For LiAlO2 (R-3m), the task is to locate the biaxial strain in the (0001) plane that gives a volume per atom of 8.25 Å³, with a tolerance of 0.02 Å³. The runs are done with PBEsol in VASP. The calculations can only be run at the following settings: -0.75, 0, +0.75 and +1.5 %.

At 0 %, the starting point, the result is 8.05 Å³.

As stretching a crystal usually gives it more volume, and the present value is too low, the search moves towards +0.75 %. With this setting we obtain 8.15 Å³.

A straight line through the last two runs reaches the target at about +1.50 %. The nearest setting available is +1.5 %, which gives 8.26 Å³.

Since this lies within the tolerance, no further runs are needed. In total the search took three runs.